## Selecting one of the crystals that contain nitrogen by its density

To find which of 10 crystals that contain nitrogen has a density of 10.2 g/cm³ within 0.3 g/cm³, candidates are calculated one at a time with TPSS in VASP. The mean atomic mass of each candidate is already known and is listed below:

```
candidate         mean atomic mass (u)
Zr2TiN3 (P-3m1)                  45.39
NbWCN (Pmma)                     75.69
AlGa2N3 (P3m1)                   34.74
Al2In3BN6 (P31m)                 41.11
Hf2SeN2 (P-3m1)                  92.79
Zr3Si3N8 (R3)                    33.57
YInN2 (R3m)                      57.94
GaInN2 (Pmc2_1)                  53.14
ZrHf3N2 (Amm2)                  109.12
Ga5InN6 (P3m1)                   45.62
```

Earlier results for crystals that contain nitrogen show that those with a higher mean atomic mass mostly have a higher density. This guides the choice of the next candidate. First, ZrHf3N2 is calculated. Its density is 11.7 g/cm³. That is too high, so a crystal with a lower mean atomic mass comes next: Hf2SeN2, whose mean atomic mass is 92.79 u. It gives 10.3 g/cm³. This is the crystal the search was looking for, found after two runs.